Determination of the biaxial strain in the (100) plane that sets the band gap of PtSnS4 (P2/m)

Target: a band gap of 0.61 eV for PtSnS4 (P2/m), within 0.02 eV. Variable: biaxial strain in the (100) plane. Method: PBE+D3(BJ) in VASP 6.6.1. The available settings are restricted to -2, -1, 0, +1 and +2 %.

The search starts at 0 %, which gives 0.72 eV. Too high. A second run at +1 % is needed to see which way the value moves. It gives 0.60 eV. This meets the target of 0.61 eV within the tolerance, and the search is complete after two runs.